**Matching a set Debye temperature within crystals that contain zinc**

The task is to find, among 16 crystals that contain zinc, the one with a Debye temperature of 444.90 K within 20.00 K. Calculations with PBEsol in VASP treat the candidates one by one. The following table gives the mean nearest-neighbour distance of each candidate from earlier calculations.

| candidate | mean nearest-neighbour distance (Å) |
|---|---|
| Zn4SO3 (P-43m) | 2.0358 |
| CaZn3O4 (Pm-3m) | 2.2069 |
| Mg2Zn3SeS4 (I-4m2) | 2.3768 |
| Zn4Ga2O7 (P6_3/mmc) | 1.9568 |
| Y3Zn2Cu (P4/mmm) | 3.0055 |
| NbZn (P4/mmm) | 2.7963 |
| ZnTe (NiAs type) | 2.8392 |
| Zn2GaPN4 (I-4) | 1.7867 |
| MgZn2CdSe2S2 (P2) | 2.4087 |
| Zn4Te3O (P-43m) | 2.2771 |
| ZnCd3Te2Se2 (Cmm2) | 2.5865 |
| Zn3CdSe4 (P-43m) | 2.4750 |
| Mg2Zn3O5 (Imm2) | 1.9701 |
| Zn3CdHgS5 (R3m) | 2.3723 |
| Mg3ZnSi4O12 (C2) | 1.7049 |
| MgTiZnSnO6 (R3) | 1.9574 |

Among crystals that contain zinc, a larger mean nearest-neighbour distance mostly goes with a lower Debye temperature, according to earlier results. The search uses this to choose candidates.

A calculation for Zn4Te3O, the first candidate, gives a Debye temperature of 205.64 K. The result falls short of the target. The search moves to a smaller mean nearest-neighbour distance and takes Mg3ZnSi4O12 (1.7049 Å), which gives 608.49 K. A linear estimate from the last two results places the target near a mean nearest-neighbour distance of 1.9373 Å. The closest candidate left is Zn4Ga2O7, at 1.9568 Å, which yields 433.45 K. With this match, the search concludes after three runs.